## W (bcc): choosing the biaxial strain in the (110) plane to reach a target mean nearest-neighbour distance

For W (bcc), we search for the biaxial strain in the (110) plane that brings the mean nearest-neighbour distance to 2.7266 Å within 0.0020 Å. Each run is a SevenNet-0 calculation in SevenNet. The choice is limited to 0, +0.75, +1.5 and +2.25 %. Runs at other settings are not possible.

The search begins at 0 %, with a result of 2.7627 Å. Because the first run already sat at the end of the range and came out too high, every remaining setting lies on one side of it. We therefore continued with +1.5 % and obtained 2.7336 Å. The result moved toward the target without reaching it. Going further, to +2.25 %, gives 2.7222 Å. Between the neighbouring settings +1.5 % and +2.25 % the result crosses the target of 2.7266 Å, but neither run is within the tolerance. We therefore report the closer one, +2.25 %, with 2.7222 Å. A straight line through the two results suggests the target lies at about +1.96 %.